## Progress on finding the thickness of a film with (10-10) faces that gives MgTe (wurtzite) the wanted electron affinity

The question for this part of the work was at what thickness of a film with (10-10) faces the electron affinity of MgTe (wurtzite) comes to 2.961 eV, within 0.001 eV. We answered it with r2SCAN+D4 calculations in VASP 6.6.1. The calculations could only be carried out at 4, 7.9, 11.9 and 15.8 Å, so the answer has to be read from these settings.

The first run, at 7.9 Å, gave 2.958 eV. As the value fell short of the target and one point could not show the way, we added a run at 11.9 Å, which returned 2.961 eV. The result matches the target of 2.961 eV within the tolerance, and with two runs made the search was finished.